To find which of 15 crystals that contain copper has a mean nearest-neighbour distance within 0.0200 Å of 1.8299 Å, I calculated the candidates in turn with r2SCAN, using the unnamed plane-wave code.

I already had the mean atomic mass for all of them:

| candidate | mean atomic mass (u) |
|---|---|
| NiCu2Ag (P4mm) | 73.4 |
| Cu2S (P4_32_12) | 53.1 |
| TiCu4Pt (F-43m) | 82.9 |
| Ni3Cu (Cu3Au type) | 59.9 |
| Cu7Au (Fm-3m) | 80.2 |
| Cu2GeO3 (Imm2) | 41.3 |
| CuAuSnBi (P3m1) | 147.1 |
| TiCu4Ir (F-43m) | 82.4 |
| CuBiF4 (Cmmm) | 58.1 |
| TiCu2Mo (P-6m2) | 67.7 |
| YCu (CsCl type) | 76.2 |
| InNiCuAg (P4/mmm) | 86.2 |
| GaCuAg (P3m1) | 80.4 |
| InCuSeS (P1) | 72.3 |
| CoCu (CsCl type) | 61.2 |

Among crystals that contain copper, a higher mean atomic mass has mostly gone with a larger mean nearest-neighbour distance in earlier results. I let that steer which candidate to try.

I started with CoCu, whose mean nearest-neighbour distance came out at 2.4372 Å.

That was too high. I tried Cu2GeO3 next, with a mean atomic mass of 41.3 u, which is lower, and found 1.8224 Å.

So this one fits, and I did not need to look further.